### A worked example: biaxial strain in the (0001) plane and the density of WMoTe2Se2 (P-6m2)

The task is to find the biaxial strain in the (0001) plane at which WMoTe2Se2 (P-6m2) has a density of 8.240 g/cm³. A result within 0.030 g/cm³ counts. We use rev-vdW-DF2 in VASP 6.6.1. We can only run the calculation at a fixed set of settings. These are -2.4, -1.2, 0, +1.2 and +2.4 %.

We start at 0 %. The result is 8.395 g/cm³. So far the value is too high. Since stretching a crystal usually lowers its density, the search moves to +2.4 %. That run gives 8.099 g/cm³. A linear estimate gives about +1.3 %. We pick +1.2 %, the closest available setting. The run gives 8.245 g/cm³. This is close enough to the target of 8.240 g/cm³. We stop here.